The search covers 17 crystals that contain oxygen, with the goal of a band gap of 5.85 eV within 0.20 eV. One candidate at a time is calculated with LDA, run in GPAW. Structural relaxation was carried out in advance with PBE, and the values were calculated for those structures. For all candidates, the mean atomic mass is known in advance, as shown below.

```
candidate,structure,mean atomic mass (u)
SiGeO4,Cmmm,27
YAlO3,R-3c,33
ScBi3Se2O4,Amm2,89
SiGe2SnO8,P3,35
SiO2,I4_1/amd,20
MoO3,P4/nmm,36
MgZnSiSnO6,R3,33
YTaO4,C2/m,56
PbTiO3,Amm2,61
Cs2O,R-3m,94
TiO2,P4_2/nmc,27
GaI3O9,P6_3,46
BaTi2PbO6,P4/mmm,54
SiO2,P6_222,20
LaTiSO2,P4/mmm,50
Ta3SbO10,Pm,59
Mg4SiSnO8,F-43m,27
```

Earlier results for crystals that contain oxygen show that those with a higher mean atomic mass mostly have a smaller band gap. This trend guides the choice of the next candidate.

1. The search starts with Ta3SbO10. Its calculated band gap is 0.99 eV.
2. Since the last result is too low, SiO2 (I4_1/amd) is chosen next for its lower mean atomic mass of 20 u. The calculation gives 5.76 eV.

This crystal is therefore the one that was looked for, and the search ends here.